At which strain along [001] under uniaxial stress does the Fermi velocity of FeNi (P4/mmm) reach 4.720 ×10⁵ m/s, within 0.004 ×10⁵ m/s? Calculations with PBE in CP2K can answer this. Runs were possible at a fixed set of settings only. These were -0.75, 0, +0.75 and +1.5 %.

We start at 0 %. The result is 4.682 ×10⁵ m/s. That is too low. One run does not show which way to go, so we try +1.5 %. It gives 4.733 ×10⁵ m/s.

One result is above the target and the other below, at 0 % and +1.5 %. A run at +0.75 %, in between, gives 4.718 ×10⁵ m/s. That is within the tolerance, and the search ends. Exactly 4.720 ×10⁵ m/s would lie near +0.850 %, if we interpolate between the runs.

Here are all the runs from this search, in the order they were carried out.

| strain (%) | mean Fermi velocity (×10⁵ m/s) |
|---|---|
| 0 | 4.682 |
| 1.5 | 4.733 |
| 0.75 | 4.718 |